Which of 15 crystals that contain aluminium has a band gap of 2.445 eV, within 0.100 eV? We calculate the band gap for one candidate at a time, with DD-r2SCANH in the unnamed plane-wave code. The structures used here come from an earlier relaxation with r2SCAN. The mean atomic mass is already known for every candidate. The table lists it.

```
candidate,mean atomic mass (u)
Al2In3P5 (R3m),55.33
AlGa2InP4 (Amm2),50.64
AlGa4Sb5 (R3m),91.47
Al2Ga3P5 (R3m),41.80
AlGa4As5 (R3m),68.05
Al2Ga3As5 (R3m),63.77
AlGa4N5 (R3m),37.59
Al2In3As5 (R3m),77.30
Al2In3Sb5 (R3m),100.72
AlGa4P5 (I-4m2),46.07
AlGa2InAs4 (Amm2),72.62
Al2In3N5 (R3m),46.85
AlGa4Sb5 (I-4m2),91.47
AlGa2InSb4 (Amm2),96.04
Al2Ga3N5 (R3m),33.32
```

The mean atomic mass helps us here. In earlier results for crystals that contain aluminium, crystals with a higher mean atomic mass mostly had a smaller band gap. Our first choice is AlGa4As5. The calculated band gap is 1.578 eV. Too low. We need a lower mean atomic mass, so we take Al2In3N5 (46.85 u). It gives 1.547 eV. This goes against our guide. The result for Al2In3N5 is further from the target. Clearly the mean atomic mass does not decide everything. The search goes on. With the result too low, Al2Ga3N5 is chosen for its lower mean atomic mass of 33.32 u. It yields 4.422 eV. A linear estimate through the two most recent results gives a mean atomic mass of about 42.62 u. Of the candidates still available, Al2Ga3P5 lies nearest at 41.80 u, and its result is 2.434 eV. We have found a match. Al2Ga3P5 gives 2.434 eV.